### Identification of a crystal with a specified minimum optical phonon frequency among crystals that contain bismuth

From a set of 10 crystals that contain bismuth, a crystal with a minimum optical phonon frequency of 21 cm⁻¹, within 3 cm⁻¹, is to be found by successive PET-OMat-S calculations with UPET. Values of the bulk modulus from earlier calculations are given below for all candidates.

| candidate | structure | bulk modulus (GPa) |
|---|---|---|
| LaMnBiO | P4/nmm | 44 |
| CsBiP2Se6 | P2_1 | 10 |
| LaFe2BiO6 | R-3 | 120 |
| Sc3BBi | Pm-3m | 78 |
| TaNbBi2 | Cm | 110 |
| VFeBi | half-Heusler | 144 |
| Ga2In2BiAs3 | P3m1 | 43 |
| Al2Ga3BiAs4 | R3m | 55 |
| In2CoNiBi2 | R3m | 69 |
| InCu2BiSb2 | R3m | 54 |

Candidates are selected on the basis that, for crystals that contain bismuth, earlier results mostly link a higher bulk modulus with a higher minimum optical phonon frequency. Sc3BBi is calculated first and gives 105 cm⁻¹. The result lies above the target, and the next candidate is therefore Ga2In2BiAs3, whose bulk modulus is lower at 43 GPa. A value of 21 cm⁻¹ is obtained. This result is within the tolerance, so this crystal was identified as the one sought.